At which strain along [0001] under uniaxial stress the volume per atom of SiSn3 (P3m1) reaches 30.377 Å³, within 0.020 Å³, is determined below by a series of GFN1-xTB calculations in tblite. The available runs are restricted to the settings -2.25, -1.5, -0.75 and 0 %.

The search starts at 0 %, where the result is 30.685 Å³.
The last value was too high. Because stretching a crystal usually gives it more volume, the search continued at -0.75 %, where the value is 30.589 Å³.
A straight line through the last two runs reaches the target at about -2.41 %. The nearest available setting is -2.25 %, which gives 30.378 Å³.
This meets the target within the tolerance, and the search is concluded.

A record of all runs, in the sequence performed, is given in the table below.

| strain (%) | volume per atom (Å³) |
|---|---|
| 0 | 30.685 |
| -0.75 | 30.589 |
| -2.25 | 30.378 |